**Finding the biaxial strain in the (010) plane that gives Ti3Nb2Cr3N8 (Pm) a chosen maximum atomic spin moment**

At what biaxial strain in the (010) plane does the maximum atomic spin moment of Ti3Nb2Cr3N8 (Pm) come to 2.186 μB, give or take 0.009 μB? This search answers the question with PBEsol calculations run in VASP 6.6.1. Runs are available at 0, +1.2, +2.4 and +3.6 % and at no other settings.

A first calculation at 0 % returns 2.127 μB.

With the starting setting at the edge of what is available and its result below the target, the search can only proceed in one direction. It moves to +2.4 %, where the calculation returns 2.248 μB.

Fitting a straight line through the last two runs, we expect the target near +1.2 %. The closest setting available is +1.2 %, and there the result is 2.186 μB.

This is within the tolerance, so the search is complete.

Below is a summary of all runs described in this section, in the order in which they were carried out.

| strain (%) | max. spin moment of an atom (μB) |
|---|---|
| 0 | 2.127 |
| 2.4 | 2.248 |
| 1.2 | 2.186 |